**A target Young's modulus among crystals that contain carbon**

This exercise looks for a Young's modulus of 195 GPa, within 5 GPa, among 10 crystals that contain carbon. Candidates are run one after the other with SevenNet-l3i5 in SevenNet 0.13.0. The table below lists the volume per atom of each candidate from earlier calculations.

```
candidate    structure  volume per atom (Å³)
V2C          CdI2 type                 10.96
CrMo3C2N2        P-6m2                  9.89
NbMo3CN3          P3m1                 10.56
Si2SnC3           P3m1                 12.72
Zr4TaC5         I4/mmm                 12.77
NbWSiC             R3m                 13.64
Al4CN2O          I-42m                 11.07
Si5GeSnC5         P3m1                 12.79
Zr4Ta3VC4N4       P3m1                 12.03
TaVWC3            P3m1                 10.26
```

For crystals that contain carbon, earlier results link a larger volume per atom to a lower Young's modulus in most cases. The choice of candidates follows this rule. Starting with TaVWC3, we get 304 GPa. Since the value is above the target, the next choice is Zr4Ta3VC4N4, whose volume per atom is larger at 12.03 Å³. The result is 258 GPa. This is too high, so the next candidate has a larger volume per atom: NbWSiC, with 13.64 Å³. It gives 175 GPa. This is too low, so the next candidate has a smaller volume per atom: Si5GeSnC5, with 12.79 Å³. It gives 196 GPa. The search ends with this crystal, which meets the target after four runs.